**What pressure gives Sc8AlInN10 (R-3m) the wanted band gap**

Aim of these runs: find the pressure at which the band gap of Sc8AlInN10 (R-3m) comes to 0.28 eV within 0.01 eV. Method: PBE, program: VASP 6.6.1. Runs are possible at 0, 3, 6, 9 and 12 GPa only, so I have to work with those points.

I start at 0 GPa, which gives 0.31 eV. With the first run at an end of the range and its value too high, only settings on one side remain. I tried 3 GPa and got 0.28 eV. The result matches the target of 0.28 eV closely enough, so I end the search.